I wanted to find the biaxial strain in the (001) plane at which the band gap of Sb2O3 (Pccn) reaches 1.92 eV, within 0.04 eV, using PBEsol calculations in VASP. In this setup, runs are possible only at 0, +1.5, +3 and +4.5 %.

The first run, at 0 %, gave 1.84 eV.

Because the first result was too low at the extreme setting, only one side of the range is left to search. I took +1.5 % next and obtained 2.05 eV. This search stops without a setting that meets the tolerance. The target of 1.92 eV falls between the results of the adjacent settings 0 % and +1.5 %, and neither is close enough. The best available is 0 %, which gave 1.84 eV. A linear estimate between them places the target at about +0.6 %.